# Finding the pressure that gives ZrN (rock salt) a chosen density

The task here is to find the pressure at which the density of ZrN (rock salt) comes to 7.355 g/cm³, within 0.020 g/cm³. We answer it by calculation with PBE in CP2K. Only a discrete set of settings can be examined here, namely 0, 4, 8 and 16 GPa.

We begin at 0 GPa and obtain 7.137 g/cm³.

The value so far is too low. Since pressure raises the density, the next setting lies on the side that corrects this, and it is 8 GPa. It gives 7.356 g/cm³.

The target of 7.355 g/cm³ is thus met within the tolerance, and the search ends.

For completeness, interpolation between the runs gives about 7.96 GPa for exactly 7.355 g/cm³.